**Finding a crystal with a set volume per atom among crystals that contain iron**

Which of 10 crystals that contain iron has a volume per atom of 11.42 Å³, within 0.40 Å³? I calculate the volume per atom one candidate at a time with WC in SIESTA 5.4.2.

Each candidate's mean atomic mass is known in advance. The table gives it.

```
candidate    structure  mean atomic mass (u)
BiFeO3             R3c                 62.56
Al3FeNi3Cu        P4mm                 47.05
FeRuTe4           P2/m                111.22
FePt3       Cu3Au type                160.27
FeCoB2          Pmc2_1                 34.10
Fe2Ni        CdI2 type                 56.79
Ba2NbFeO6        Fm-3m                 51.94
FeTe2             Pnnm                103.68
FeNi           WC type                 57.27
Sc6FeSb2         P-62m                 63.23
```

Guide for the choice: in earlier results for crystals that contain iron, crystals with a higher mean atomic mass have mostly had a larger volume per atom. Starting with FePt3, I obtain 14.45 Å³. That is too high, so I turn to a crystal with a lower mean atomic mass: FeTe2, at 103.68 u. It gives 21.10 Å³. For FeTe2, the value went the wrong way, which shows that the mean atomic mass is only part of the picture. Since the value is too high, the next choice is FeCoB2, with a lower mean atomic mass of 34.10 u. The calculation returns 7.72 Å³. Fitting a straight line to the last two results gives a mean atomic mass of about 53.34 u. The nearest candidate left is Ba2NbFeO6, at 51.94 u, which gives 13.25 Å³. A straight line through the last two results puts the target at a mean atomic mass of about 46.04 u. Of those left, Al3FeNi3Cu comes nearest (47.05 u), and it gives 11.51 Å³. This is the crystal I was looking for, so the search ends here.